# Searching crystals that contain hafnium for a chosen shear modulus

Out of 9 crystals that contain hafnium, one with a shear modulus of 86.58 GPa is sought, within 5.00 GPa. Each candidate is calculated in turn with PET-OMat-S in UPET.

Earlier calculations give the formation energy for each candidate, as listed below.

```
candidate          formation energy (eV/atom)
HfMoN2 (Imm2)                           -0.98
HfV2Si (Heusler)                        -0.12
ZrHfRuN3 (P3m1)                         -1.10
ZrHf6C4N3 (R3m)                         -1.38
Hf2VMn4W (R-3m)                         -0.16
ZrHf3N4 (Pm-3m)                         -1.81
ZrHf4CN4 (R3m)                          -1.67
HfNiSiGe (P2_1/m)                       -0.40
HfMoN (P3m1)                            -0.83
```

The search relies on a trend seen in earlier results for crystals that contain hafnium. Those with a higher formation energy mostly have a lower shear modulus.

The first candidate is ZrHfRuN3. Its shear modulus comes out as 133.32 GPa.

Too high. The search moves to a higher formation energy and takes HfMoN (-0.83 eV/atom). Its result is 101.46 GPa.

Since the value is too high, HfNiSiGe is chosen next for its higher formation energy, -0.40 eV/atom. It gives 34.46 GPa.

Given the rule of the search and the results of three runs, the wanted formation energy should be between -0.83 eV/atom and -0.40 eV/atom. No candidate that has not yet been tried has a value in that span, so the search ends without a match. The best result was 101.46 GPa, for HfMoN.